# A crystal with the wanted maximum zone-centre phonon frequency without LO shift among crystals of three elements

Which of 12 crystals of three elements has a maximum zone-centre phonon frequency without LO shift of 735.58 cm⁻¹, to within 30.00 cm⁻¹? I answer it with PBEsol in VASP, one candidate after another.

We already have the mean nearest-neighbour distance for every candidate from earlier calculations. They are:

```
candidate,mean nearest-neighbour distance (Å)
Cu3Ag3Sn2 (Pmm2),2.7487
Ag3AsO4 (P-43n),1.9589
WMoSi4 (P2),2.5549
MnAlAu2 (Heusler),2.7250
SrMg2N2 (P-3m1),2.2719
MgTiO3 (C2/m),1.8959
TiSO (P2_13),2.1102
K4CdBi2 (R-3m),3.2328
InH2F (P4/mmm),1.9468
TiAl2Ir (I-4m2),2.7348
BaHfS3 (P3m1),2.6424
In2PBr (Pmn2_1),2.6280
```

I let earlier results for crystals of three elements guide the choice. In those, the maximum zone-centre phonon frequency without LO shift is mostly lower where the mean nearest-neighbour distance is larger.

In2PBr goes first, at 319.93 cm⁻¹. The value is too low. Next is SrMg2N2, with a smaller mean nearest-neighbour distance of 2.2719 Å, and it gives 487.14 cm⁻¹. That is too low, so I take a crystal with a smaller mean nearest-neighbour distance next: Ag3AsO4, whose mean nearest-neighbour distance is 1.9589 Å. It gives 731.08 cm⁻¹. That is within the tolerance, so this is the crystal the search was for.